This search looked for the share of I replaced by Br at which BiSbI6 (single layer) had a formation energy of -0.89 eV/atom, within 0.01 eV/atom. All runs used MACE-MPA-0 in MACE 0.3.16. The available settings were 0, 16.7, 66.7, 83.3 and 100 %, and no runs were made at other values.

A first run was made at 66.7 %. It gave -0.80 eV/atom. Because the value was too high and one run could not tell the direction, the next run was placed at 83.3 %. It gave -0.84 eV/atom. The change was in the right direction but too small, so we went on to 100 % and obtained -0.89 eV/atom. That result was close enough to -0.89 eV/atom, so the search stopped after three runs.